The question here is what pressure brings the lattice parameter c of Sb2O5 (P2_1/c) to 7.107 Å, within 0.007 Å. Runs with r2SCAN+rVV10 in the unnamed plane-wave code are used to find it. Calculations exist at 0, 2.5, 5 and 10 GPa. Settings in between were not run.

The first setting tried is 0 GPa, and the result is 7.181 Å.

At this point the value is too high. The search continues on the side given by the fact that pressure usually shortens the lattice parameters, which leads to 2.5 GPa and a result of 7.142 Å.

Following a straight line through the two most recent runs, the target would be met at roughly 4.7 GPa. At 5 GPa, the nearest setting, the result is 7.106 Å.

The result is within the tolerance, so the search stops here.